### A search through crystals of space group I4/mcm for a given formation energy

We search 10 crystals of space group I4/mcm for a formation energy of -0.82 eV/atom, within 0.10 eV/atom. Each candidate needs its own calculation. These use LDA in Quantum ESPRESSO.

The table below lists the candidates with their known mean atomic mass.

<table>
<tr><th>candidate</th><th>mean atomic mass (u)</th></tr>
<tr><td>Ta2Si</td><td>130</td></tr>
<tr><td>KAlTe2</td><td>80</td></tr>
<tr><td>ZnSnSe2</td><td>86</td></tr>
<tr><td>Al2Cu</td><td>39</td></tr>
<tr><td>Hf2Si</td><td>128</td></tr>
<tr><td>KAuCl4</td><td>63</td></tr>
<tr><td>SrTiO3</td><td>37</td></tr>
<tr><td>Re2B</td><td>128</td></tr>
<tr><td>KHF2</td><td>20</td></tr>
<tr><td>LaAlO3</td><td>43</td></tr>
</table>

For crystals of space group I4/mcm, earlier results link two properties. A higher mean atomic mass mostly comes with a higher formation energy. We pick candidates with this in mind.

1. First comes KHF2. The calculated formation energy is -2.52 eV/atom.
2. The last result is too low. We therefore try KAuCl4, whose mean atomic mass of 63 u is higher. This gives -1.09 eV/atom.
3. Draw a straight line through the last two points. It meets the target at a mean atomic mass of about 71 u. We take KAlTe2, with 80 u, which gives -0.79 eV/atom.

This is the crystal we were looking for. The search stops here.